Finding the thickness of a film with (11-20) faces at which Al2CS (R3m) reaches a chosen minimum direct gap

In this exercise we ask at which thickness of a film with (11-20) faces the minimum direct gap of Al2CS (R3m) reaches 0.96 eV, within 0.03 eV. We answer the question with PBE calculations in the unnamed code. For this task, the runs have been set up at 3.5, 6.9, 10.4 and 13.8 Å and at no other settings.

At 6.9 Å, where we start, the calculation gives 1.16 eV.

Because the result is too high and a single run says nothing about the direction, we add a run at 10.4 Å. The result is 0.96 eV. That is close enough to the target of 0.96 eV, and the search stops after two runs.